### Searching sheets that contain palladium for a target energy above the bulk

This search covers 10 sheets that contain palladium. The goal is an energy above the bulk of 0.560 J/m², within 0.010 J/m². Each candidate is calculated in turn with PBE+D3(BJ) in VASP.

The following values of the mean nearest-neighbour distance were calculated earlier. There is one per candidate.

```
candidate            form  mean nearest-neighbour distance (Å)
TaNbPdS6     single layer                                2.403
TiPd2Te4Se2      2 layers                                2.652
TaNbPdSe6    single layer                                2.533
PdPtAsI      single layer                                2.556
Ta2PdSe3S3       2 layers                                2.448
Ta2PdSe2S4       2 layers                                2.434
ScPd5I2      single layer                                2.750
TiPdMoSe6        2 layers                                2.512
Ta2PdS6      single layer                                2.405
Nb2PdS6          2 layers                                2.400
```

Candidates are chosen with one trend in mind. In earlier results for sheets that contain palladium, those with a larger mean nearest-neighbour distance mostly show a higher energy above the bulk.

For TaNbPdS6, the first candidate, the energy above the bulk is 0.518 J/m². This lies below the target. Next is Ta2PdSe3S3, whose mean nearest-neighbour distance is larger, at 2.448 Å. Its result is 0.548 J/m². The last result is too low. A larger mean nearest-neighbour distance should help, so TiPdMoSe6 (2.512 Å) is calculated. It gives 0.598 J/m². The search stops with no crystal found. To fit, a crystal would need a mean nearest-neighbour distance of at least 2.448 Å and at most 2.512 Å. This follows from the results of three runs and from the rule used to pick candidates. No remaining candidate has such a mean nearest-neighbour distance. The nearest value came from Ta2PdSe3S3, which has 0.548 J/m².